**Which of the crystals of four elements has the wanted maximum zone-centre phonon frequency without LO shift**

The aim is to find, among 11 crystals of four elements, one whose maximum zone-centre phonon frequency without LO shift comes to 422.87 cm⁻¹, within 10.00 cm⁻¹. I ran SevenNet-0+D3(BJ) in SevenNet 0.13.0 for one candidate at a time.

Earlier calculations give the volume per atom for all candidates. I list them below.

| candidate | structure | volume per atom (Å³) |
|---|---|---|
| ScGa2BiO6 | R3 | 11.462 |
| Sr2ZrHfO6 | Pmm2 | 14.317 |
| CaSc2ZrO6 | P4/mmm | 12.498 |
| Ba2ZrTiO6 | Fm-3m | 13.936 |
| ScGa2Cu3O6 | C2/m | 11.665 |
| Bi5AsTe3Se3 | P3m1 | 30.098 |
| YGa2InO6 | P-3m1 | 12.187 |
| Rb2GePbO4 | C2 | 21.074 |
| Zr2TiPb3O9 | Pm | 14.283 |
| LaAl2BiO6 | R32 | 10.831 |
| Ba2HfPbO6 | P4/mmm | 15.303 |

I chose candidates using a trend from earlier results for crystals of four elements. Within this group, a larger volume per atom is mostly accompanied by a lower maximum zone-centre phonon frequency without LO shift.

I started with Ba2ZrTiO6, whose maximum zone-centre phonon frequency without LO shift came out as 775.96 cm⁻¹. To bring the value down, I turned to a crystal with a larger volume per atom. That was Rb2GePbO4, at 21.074 Å³, which gave 648.28 cm⁻¹. Too high. I picked Bi5AsTe3Se3 next, with a larger volume per atom of 30.098 Å³, and obtained 169.65 cm⁻¹. The search ended with no crystal found. From the rule I followed and the values collected so far, I expected the volume per atom of the wanted crystal to fall between 21.074 Å³ and 30.098 Å³. No candidate left untried has a volume per atom in that interval. Of the crystals I did compute, Rb2GePbO4 came closest, with 648.28 cm⁻¹.